At which biaxial strain in the (0001) plane does Rh2O3 (R-3c) attain a mean nearest-neighbour distance of 2.0398 Å, within 0.0010 Å? PBEsol calculations in SIESTA 5.4.2 address this. The accessible settings are limited to 0, +1, +2 and +3 %.

A first calculation at +1 % returns 2.0323 Å. The value so far is too low. Since stretching a crystal usually moves its atoms apart, the next run uses +3 % and gives 2.0487 Å.

A straight line through the last two runs reaches the target near +1.9 %. The nearest available setting, +2 %, gives 2.0405 Å. Reaching 2.0405 Å at +2 %, the calculation meets the target.

Below, the runs appear in the order in which they were made.

| strain (%) | mean nearest-neighbour distance (Å) |
|---|---|
| 1 | 2.0323 |
| 3 | 2.0487 |
| 2 | 2.0405 |